We look for the pressure at which Sc2AlIn3N6 (Pmm2) has a lattice parameter c of 9.5210 Å, within 0.0060 Å, and run PBEsol calculations in VASP 6.6.1 to find it. We pick the answer from 0, 2, 4 and 8 GPa, because those are the only settings we can run.

Starting at 0 GPa, we obtain 9.5521 Å. With the value too high, we turn to 4 GPa, because pressure usually shortens the lattice parameters. This run gives 9.4929 Å. From the last two runs, a linear estimate gives about 2.1 GPa. The nearest setting we can use is 2 GPa, and it gives 9.5219 Å. The result falls within the tolerance, and we stop after three runs.